**Which of the films that contain tellurium reaches the wanted electron affinity?**

Among 12 films that contain tellurium, we look for an electron affinity of 4.377 eV within 0.100 eV, running r2SCAN calculations in VASP for one candidate at a time. The candidates and their band gaps, known from earlier calculations, appear in the table.

| candidate | crystal structure | film | band gap (eV) |
|---|---|---|---|
| Sc2Ge2Te4Se(010) | Cm | 11.5 Å | 1.34 |
| Na2TeO3(100) | Pma2 | 5.3 Å | 3.13 |
| TiRuTe(110) | half-Heusler | 8.6 Å | 0.40 |
| GaIn3Te4(100) | I-42m | 12.4 Å | 0.50 |
| KNaTe(001) | Pnma | 4.6 Å | 2.34 |
| ReMoTe2S2(110) | Imm2 | 10.0 Å | 0.22 |
| Ge2BiSbTe5(010) | Cm | 9.1 Å | 0.21 |
| ZnCdTe2(010) | Cm | 4.4 Å | 2.56 |
| ZnAlSbTe(11-20) | R3m | 8.7 Å | 1.57 |
| GeSnTe2(010) | Cm | 12.9 Å | 0.81 |
| RbInTe2(101) | I4/mcm | 5.6 Å | 2.25 |
| MgCdHgTe3(010) | Imm2 | 4.6 Å | 1.93 |

The search relies on earlier results for films that contain tellurium, in which a larger band gap mostly comes with a smaller electron affinity.

We start with Na2TeO3(100), which gives 0.942 eV. We are below the target and move to a smaller band gap: TiRuTe(110), at 0.40 eV, yields 3.700 eV. The last value lies below the target, so the next candidate needs a smaller band gap. We choose Ge2BiSbTe5(010) (0.21 eV), which gives 4.503 eV. A linear estimate from the last two results suggests a band gap of roughly 0.24 eV. The closest remaining candidate is ReMoTe2S2(110), with 0.22 eV, whose calculation yielded 4.429 eV. This crystal meets the criterion, and the search closes.